### Which of the crystals that contain gallium has the wanted effective electron mass

The question is which of 12 crystals that contain gallium has an effective electron mass of 0.13 mₑ, within 0.01 mₑ. The effective electron mass is calculated with PBE+D3 in CP2K, one candidate at a time. Structure relaxation was done earlier, with PBE. Earlier calculations already give the band gap of every candidate. They are listed below.

```
candidate,band gap (eV)
CaGa4O7 (C2/c),2.49
Al2Ga2InAs5 (Cm),0.50
AlGaInN3 (P3m1),0.77
Na2LiGa3Se3S3 (P31c),0.95
AlGaIn2S6 (Cm),1.06
Ga3AlAs4 (P-43m),0.45
AlGaO3 (R-3c),2.83
AlGaIn2Se6 (Cm),0.49
Rb6AlGaO6 (Cm),2.42
Al6GaAs6N (Imm2),0.95
GaInS3 (Cm),0.85
AlGa5N6 (Cm),2.03
```

In earlier results for crystals that contain gallium, the effective electron mass was mostly larger where the band gap was larger. I took this as the guide for the search.

I started with GaInS3. Its effective electron mass comes out as 0.21 mₑ. Too high. I moved to a smaller band gap with Ga3AlAs4 (0.45 eV), which gives 0.03 mₑ. A straight line through the last two results puts the target at a band gap of about 0.67 eV. Of those left, AlGaInN3 comes nearest (0.77 eV), and it gives 0.13 mₑ. This is the crystal in question. The search is finished after three runs.